Among 11 single layers, one is sought whose ionisation energy equals 5.447 eV, to within 0.100 eV. Candidates are calculated one after another with PBE, using VASP 6.6.1.

The table below lists the band gap of every candidate, taken from earlier calculations.

<table>
<tr><th>candidate</th><th>band gap (eV)</th></tr>
<tr><td>PbCl2</td><td>3.1</td></tr>
<tr><td>Bi6Te6SeS2</td><td>0.9</td></tr>
<tr><td>GaAl3N4</td><td>2.8</td></tr>
<tr><td>ZrHfSeS5</td><td>1.0</td></tr>
<tr><td>TlTeCl</td><td>1.1</td></tr>
<tr><td>LiSbSe2</td><td>0.0</td></tr>
<tr><td>Zn3SiGe2Cl18</td><td>2.5</td></tr>
<tr><td>MgZnCl4</td><td>4.5</td></tr>
<tr><td>Si5C3</td><td>1.3</td></tr>
<tr><td>WMoO4</td><td>1.1</td></tr>
<tr><td>ZnHgI4</td><td>2.0</td></tr>
</table>

Earlier results for single layers show that those with a larger band gap mostly have a higher ionisation energy, and this tendency guides the choice of candidates.

The first calculation concerns TlTeCl and yields an ionisation energy of 6.563 eV.

Because this value is above the target, the next calculation concerns Bi6Te6SeS2, whose band gap is smaller, at 0.9 eV. It returns 5.476 eV.

This crystal thus satisfies the condition of the search, which ends here.